### Finding the pressure that gives La4InSi4Sn (P4/m) a chosen density

For La4InSi4Sn (P4/m), we look for the pressure that gives a density of 6.262 g/cm³, to within 0.030 g/cm³. Each run is a PBE calculation in the unnamed plane-wave code. We can carry out runs at 0, 1.5, 3, 4.5 and 6 GPa and at no other settings.

We begin at 0 GPa and obtain 5.855 g/cm³.

So far the value is too low. Physics gives a clear hint here: pressure raises the density. Following that hint, we move to 3 GPa and obtain 6.136 g/cm³.

By a straight-line estimate from the two latest runs, we need about 4.3 GPa. The closest setting is 4.5 GPa, which gives 6.265 g/cm³.

This is within the tolerance, and the search ends here after three runs.

The following table summarizes each run described so far, keeping the order in which they were made.

| pressure (GPa) | density (g/cm³) |
|---|---|
| 0 | 5.855 |
| 3 | 6.136 |
| 4.5 | 6.265 |